### Crystals of space group R-3 screened for a target density

The goal is a density of 4.157 g/cm³, within 0.100 g/cm³, and the candidates are 13 crystals of space group R-3. Calculations with rev-vdW-DF2 in VASP are done for one candidate at a time. For each candidate, the mean atomic mass is already known and is given in the following table.

\begin{tabular}{lr}
\hline
candidate & mean atomic mass (u) \\
\hline
FeBr3 & 73.9 \\
MnPSe3 & 64.6 \\
AlBr3 & 66.7 \\
CrBr3 & 72.9 \\
TiNb2Se6 & 78.6 \\
Sn2H2O3 & 41.1 \\
TiGeO3 & 33.7 \\
Se & 79.0 \\
Ge2O3 & 38.7 \\
MoSn2Te6 & 122.1 \\
SnPS3 & 49.2 \\
TiCl3 & 38.6 \\
ReCl6 & 57.0 \\
\hline
\end{tabular}

The selection is guided by a trend seen in earlier results for crystals of space group R-3: a higher mean atomic mass mostly comes with a higher density. A first calculation for TiGeO3 gives a density of 3.970 g/cm³. The result is below the target. We therefore move to a crystal with a higher mean atomic mass, namely TiCl3 (38.6 u), which gives 2.864 g/cm³. Contrary to the rule of thumb, TiCl3 moved the result further from the target. This shows that the mean atomic mass is not all that matters. We continue. Since the value is too low, the next choice is AlBr3, with a higher mean atomic mass of 66.7 u. The result is 4.104 g/cm³. The result lies within the tolerance, which makes this the crystal the search set out to find.